Here the search is over 14 aluminium-doped crystals for a maximum gap near the Fermi level of 0.543 eV, allowing 0.090 eV. The calculations are done one at a time with r2SCAN in the unnamed code. Here is the distance to the site's neighbours for each candidate, taken from earlier calculations:

| candidate | crystal structure | defect | mean distance to neighbours (Å) |
|---|---|---|---|
| Si3As4 | P31c | Al-doped, cell of 28 atoms | 2.4542 |
| Pb3O4 | Pbam | Al-doped, cell of 28 atoms | 1.9929 |
| Y2O3 | P-3m1 | Al-doped, cell of 45 atoms | 2.3770 |
| NaSnP | P6_3mc | Al-doped, cell of 24 atoms | 2.3936 |
| InCuSiSe4 | I-4 | Al-doped, cell of 35 atoms | 2.3922 |
| NiMoO4 | P2/c | Al-doped, cell of 24 atoms | 1.9267 |
| MgZnSn2O6 | R3 | Al-doped, cell of 40 atoms | 1.9245 |
| MnNiHO3 | Cmc2_1 | Al-doped, cell of 24 atoms | 1.8707 |
| MgZn4CdO6 | Cm | Al-doped, cell of 24 atoms | 1.8104 |
| CdCu2SnSe4 | I-42m | Al-doped, cell of 32 atoms | 2.4118 |
| Si5Ge7Sn2 | Imm2 | Al-doped, cell of 28 atoms | 2.4903 |
| Mg2Ge | antifluorite | Al-doped, cell of 48 atoms | 2.6618 |
| Mg2Zn2Hg3Te7 | Cm | Al-doped, cell of 28 atoms | 2.6784 |
| YGa2N3 | P3m1 | Al-doped, cell of 24 atoms | 1.9519 |

For aluminium-doped crystals, earlier results show that those with a larger distance to the site's neighbours mostly have a smaller maximum gap near the Fermi level. That helps decide which candidate to try next.

The first candidate, Al-doped NaSnP, gives 0.382 eV. Since the result is too low, I moved to a crystal with a smaller distance to the site's neighbours, namely Al-doped Y2O3 (2.3770 Å), which gives 4.750 eV. Too high, so the next choice is Al-doped InCuSiSe4, whose distance to the site's neighbours is larger at 2.3922 Å. The result is 1.477 eV. After three runs, the search ends without a match. Going by the results so far and the rule that guided the search, the crystal we want should have a distance to the site's neighbours between 2.3922 Å and 2.3936 Å, but none of the candidates left untried falls in that range. The closest result was that of Al-doped NaSnP, at 0.382 eV.